Task: among 16 crystals that contain bromine, find one whose volume per atom is 34.48 Å³, within 0.50 Å³. The volume per atom comes from PBEsol calculations in GPAW, done one at a time.

The candidates and their known mean atomic masses are as follows.

```json
[
  {"candidate": "CsRbGa2BrCl5", "structure": "Imm2", "mean atomic mass (u)": 61},
  {"candidate": "Cs3MnBr5", "structure": "I4/mcm", "mean atomic mass (u)": 95},
  {"candidate": "RbAg3IBrCl2", "structure": "P4/mmm", "mean atomic mass (u)": 86},
  {"candidate": "Cs2CdSnBr5Cl", "structure": "Amm2", "mean atomic mass (u)": 93},
  {"candidate": "CsRbInAgBr6", "structure": "F-43m", "mean atomic mass (u)": 92},
  {"candidate": "Cs2HfCdBr6", "structure": "P-3m1", "mean atomic mass (u)": 104},
  {"candidate": "Cs2AlInBr2Cl4", "structure": "I4/mmm", "mean atomic mass (u)": 71},
  {"candidate": "Na4Sb3Br3", "structure": "Cm", "mean atomic mass (u)": 70},
  {"candidate": "LiPbBr3", "structure": "cubic perovskite", "mean atomic mass (u)": 91},
  {"candidate": "CsHgBr3", "structure": "P6_3/mmc", "mean atomic mass (u)": 115},
  {"candidate": "CaCdAsBr", "structure": "P-6m2", "mean atomic mass (u)": 77},
  {"candidate": "Li4Sb3Br3", "structure": "Cm", "mean atomic mass (u)": 63},
  {"candidate": "LiAlBr4", "structure": "Cmmm", "mean atomic mass (u)": 59},
  {"candidate": "Ti2BrNF2", "structure": "Pmmm", "mean atomic mass (u)": 38},
  {"candidate": "CsHfBr3", "structure": "P6_3/mmc", "mean atomic mass (u)": 110},
  {"candidate": "Cs2SnPbBr3Cl3", "structure": "Cmmm", "mean atomic mass (u)": 94}
]
```

Earlier results for crystals that contain bromine show that those with a higher mean atomic mass mostly have a larger volume per atom. This guides the choice of the next candidate.

The search starts with Ti2BrNF2, which gives 14.04 Å³.

The value lies below the target, so the next candidate needs a higher mean atomic mass. CsHfBr3, with 110 u, gives 31.23 Å³.

Since the value is too low, CsHgBr3 is chosen next for its higher mean atomic mass, 115 u. It gives 34.60 Å³.

This is the crystal the search was aiming for.